Using LAK in VASP, we look for a crystal with a density of 4.84 g/cm³, within 0.08 g/cm³, among 9 crystals of space group P3m1 that contain nitrogen. The candidates are calculated one by one. Before starting, here is the mean atomic mass of every candidate:

```
candidate	mean atomic mass (u)
InB2PN2	33
Al2GaB3N6	20
YScAlN3	34
Al2In3BN6	41
Al3SbN2	38
YScInN3	48
YScGaN3	41
AlIn2N3	50
Al2BN3	18
```

Among crystals of space group P3m1 that contain nitrogen, earlier results show the density mostly rising with the mean atomic mass: a higher mean atomic mass usually means a higher density. This guides the search.

Our first run is for Al2In3BN6, which gives 5.42 g/cm³. The result is above the target. We therefore pick a crystal with a lower mean atomic mass, InB2PN2 (33 u), and get 4.73 g/cm³. A linear estimate gives a mean atomic mass of about 34 u for the target. The nearest remaining candidate is YScAlN3 (34 u), which gives 4.83 g/cm³. This lies within the tolerance of the target, so we have found our crystal.